## Determination of the pressure at which VB2 (P6/mmm) attains a specified longitudinal speed of sound

The aim is a longitudinal speed of sound of 11.274 km/s (tolerance 0.030 km/s) for VB2 (P6/mmm), to be reached by adjusting the pressure. All runs are carried out with Quantum ESPRESSO 7.5 at the PBEsol level. Only the settings 0, 5, 10 and 15 GPa can be used for runs.

A first calculation is made at 0 GPa, with the result 11.059 km/s. At the outermost setting used in the first run, the value came out too low, which leaves only the settings on one side. Of these, 10 GPa is taken next and gives 11.458 km/s. A linear estimate from the last two results places the target near 5.4 GPa. The closest setting available is 5 GPa, which yields 11.265 km/s. Agreement with the target within the tolerance is reached, and the search is closed, three runs having been made.